## Finding the biaxial strain in the (001) plane at which Sc2ZrAs2Se2 (Pmmm) reaches a target in-plane stress

We look for the biaxial strain in the (001) plane that brings the in-plane stress of Sc2ZrAs2Se2 (Pmmm) to 2.420 GPa (tolerance 0.500 GPa), calculating with LDA in VASP. Only a fixed set of settings can be run here: -2, -1, +1 and +2 %.

A first run at -1 % comes out at -2.682 GPa.

We are too low at the moment. Since more stretching needs more tensile stress, +1 % is the sensible next step. It comes out at 2.375 GPa. This meets the target, and we stop.